The aim was to find which of 11 crystals of space group P2/m had a formation energy of -1.088 eV/atom, within 0.080 eV/atom. The formation energy was calculated with PBEsol in CP2K 2026.2, one candidate at a time.

For all candidates, the mean atomic mass had been known in advance:

\begin{tabular}{lr}
\hline
candidate & mean atomic mass (u) \\
\hline
SrTaZn4Sb4 & 101.7 \\
NbVMo2S8 & 49.4 \\
NbVMo2O8 & 38.6 \\
SrZrZn4Sb4 & 92.7 \\
CaTi2S4 & 37.7 \\
Cr3WSb4 & 103.4 \\
In2Ag9Bi & 117.5 \\
NiAu3Sn4 & 140.6 \\
ZrHf2TiN4 & 69.0 \\
NbVMo2Se8 & 80.6 \\
TaNbS5 & 62.0 \\
\hline
\end{tabular}

The choice of candidates followed earlier results for crystals of space group P2/m, in which a higher mean atomic mass mostly came with a higher formation energy. The search started with Cr3WSb4, for which the result was 0.347 eV/atom. Since the value was above the target, the search moved to a lower mean atomic mass with NbVMo2O8, at 38.6 u, which gave -2.202 eV/atom. A straight line through the last two results put the target at a mean atomic mass of about 66.9 u. Of the remaining candidates, ZrHf2TiN4 (69.0 u) came nearest and gave -1.988 eV/atom. A result that low called for a higher mean atomic mass. The next candidate, SrZrZn4Sb4, with a mean atomic mass of 92.7 u, gave -0.192 eV/atom. A linear estimate from the last two results placed the target near a mean atomic mass of 80.9 u. The closest remaining candidate was NbVMo2Se8, at 80.6 u, which gave -0.473 eV/atom. After five runs, the search was closed with no crystal found. The guiding rule and the earlier results placed the mean atomic mass of the wanted crystal between 69.0 u and 80.6 u. No candidate left to try lay in this interval. The nearest value obtained was -0.473 eV/atom, for NbVMo2Se8.